# The mean nearest-neighbour distance of crystals that contain hafnium and the choice of a crystal

Calculations with PET-OMAD-S in UPET are used to find which of 13 crystals that contain hafnium has a mean nearest-neighbour distance of 2.194 Å, within 0.030 Å. They are made for one candidate at a time.

The following table lists the known mean atomic mass of every candidate.

| candidate | structure | mean atomic mass (u) |
|---|---|---|
| Hf3Nb3C4 | P3m1 | 86 |
| HfSnO4 | Pmma | 60 |
| HfCu2HgSeS3 | Cm | 85 |
| HfTi2VSi8 | Pm | 46 |
| HfSnSe4 | I4_1/a | 102 |
| HfSi2N4 | Pm | 42 |
| Hf4TiN5 | C2/m | 83 |
| ZrHf | C2/m | 135 |
| HfTi3C2N2 | Pmm2 | 47 |
| Zr3HfS8 | C222 | 59 |
| Mg4HfN4 | P-43m | 37 |
| Zr3Hf3Al6C10 | P-3m1 | 50 |
| Hf2SiGeO8 | I-4m2 | 49 |

Earlier results for crystals that contain hafnium show that those with a higher mean atomic mass mostly have a larger mean nearest-neighbour distance. This guides the choice of the next candidate. Starting with HfSnO4, we find a mean nearest-neighbour distance of 1.967 Å. The result lies below the target. We therefore turn to a crystal with a higher mean atomic mass, namely Hf4TiN5 (83 u), and obtain 2.196 Å. Since the result is within the tolerance, the search has found its crystal.